For ZnHgS2 (P3m1), the maximum zone-centre phonon frequency without LO shift should come to 456.6 cm⁻¹, within 0.7 cm⁻¹. Calculations with Stillinger-Weber in LAMMPS determine the biaxial strain in the (10-10) plane needed. Calculations are available only at the following settings: -1, -0.5, 0, +0.5 and +1 %.

At -0.5 %, the result is 453.3 cm⁻¹. Since the result is too low and one run cannot tell the direction, a second run follows at 0 %. It gives 449.4 cm⁻¹.

The last two runs, joined by a straight line, point to about -0.92 %. The run at -1 %, the nearest setting, gives 456.8 cm⁻¹. The search is complete, since the result now meets the target of 456.6 cm⁻¹ within the tolerance. It used three runs.